This entry records the search for a crystal, among 10 films with (11-20) faces, with a surface energy of 3.6 J/m², within 0.1 J/m². The surface energy is calculated with r2SCAN in the unnamed code, one candidate at a time. Earlier calculations provide the mean nearest-neighbour distance for every candidate, as given in the following table.

```
candidate         crystal structure    film  mean nearest-neighbour distance (Å)
Cd5TeSeS3(11-20)                R3m   8.5 Å                               2.5422
Si2GeC(11-20)                  P3m1   3.5 Å                               1.9148
AgBiAsI(11-20)                  R3m   6.2 Å                               2.7377
ScAlGaN3(11-20)                P3m1   8.1 Å                               1.9025
WN2(11-20)                    P-6m2   5.8 Å                               1.5831
AlGa4P5(11-20)                  R3m   5.8 Å                               2.3345
Mg2PtSn(11-20)             P6_3/mmc  11.5 Å                               2.6852
GaAlN2(11-20)                  P3m1   7.9 Å                               1.8554
HfMoN2(11-20)                 P-6m2   7.4 Å                               2.1013
NbMoN2(11-20)                 P-6m2   7.2 Å                               2.1069
```

Earlier results for films with (11-20) faces show that those with a larger mean nearest-neighbour distance mostly have a lower surface energy. This trend guides the choice of the next candidate.

1. For the first candidate, AlGa4P5(11-20), the calculation yields 1.0 J/m².
2. With the value too low, WN2(11-20) is chosen next for its smaller mean nearest-neighbour distance of 1.5831 Å. The calculation returns 3.7 J/m².

The result is within the tolerance, and the search ends with this crystal.